### Selecting from crystals that contain cobalt by mean nearest-neighbour distance

The aim is to find, among 16 crystals that contain cobalt, a crystal whose mean nearest-neighbour distance is 2.41 Å to within 0.02 Å. Candidates are calculated one after another using PET-OMat-S in UPET.

The table below gives the known mean atomic mass for every candidate.

<table>
<tr><th>candidate</th><th>mean atomic mass (u)</th></tr>
<tr><td>TaCoRuMo (Pmmm)</td><td>109</td></tr>
<tr><td>Al13Co2Sn (Amm2)</td><td>37</td></tr>
<tr><td>ScCoSn (Fmmm)</td><td>74</td></tr>
<tr><td>CoNiSi2 (Pmc2_1)</td><td>43</td></tr>
<tr><td>GdCoAgB2 (I-4m2)</td><td>69</td></tr>
<tr><td>Mn2Co2N (Cmmm)</td><td>48</td></tr>
<tr><td>AlCo2Rh (Immm)</td><td>62</td></tr>
<tr><td>CoNi4Si10 (I4/m)</td><td>38</td></tr>
<tr><td>CoNiRu2 (P4/mmm)</td><td>80</td></tr>
<tr><td>CoPt (R-3m)</td><td>127</td></tr>
<tr><td>CoPdPt (P3m1)</td><td>120</td></tr>
<tr><td>V2Co2SiSn (P-4m2)</td><td>61</td></tr>
<tr><td>CoCuAg2 (Pmm2)</td><td>85</td></tr>
<tr><td>GaCoCuRu (P4mm)</td><td>73</td></tr>
<tr><td>TiCoSi4 (Amm2)</td><td>37</td></tr>
<tr><td>In8CoCuPd2 (I4/mmm)</td><td>104</td></tr>
</table>

Among crystals that contain cobalt, a higher mean atomic mass has in earlier results mostly gone together with a larger mean nearest-neighbour distance. The search makes use of this tendency.

The first candidate is GaCoCuRu, with a mean nearest-neighbour distance of 2.52 Å. The value lies above the target. Moving to a lower mean atomic mass, the next choice is V2Co2SiSn (mean atomic mass: 61 u), with the result 2.41 Å. This is the crystal that was sought, and the search ends here.